### Finding the biaxial strain in the (010) plane that gives Cs2Pb2I3Br3 (Cmmm) the wanted minimum direct gap

The goal is a minimum direct gap of 1.95 eV for Cs2Pb2I3Br3 (Cmmm), within 0.02 eV. We vary the biaxial strain in the (010) plane and calculate each setting with LAK in VASP 6.6.1. We take the structures from an earlier relaxation with PBEsol. The workflow accepts only -0.75, 0, +0.75 and +1.5 % as settings, so the answer has to come from this list.

Our first run uses +1.5 % and returns 2.07 eV.

We begin at the edge of the range and get a value that is too high. This leaves one direction open, so we continue with +0.75 % and obtain 2.00 eV.

A straight line through the last two points meets the target at roughly +0.21 %. At 0 %, the nearest setting, we get 1.92 eV.

No setting reaches 1.95 eV within the tolerance. The target lies between the results for 0 % and +0.75 %, but neither comes close enough. The closest is 0 %, with 1.92 eV. A straight line between the two results reaches 1.95 eV at about +0.28 %.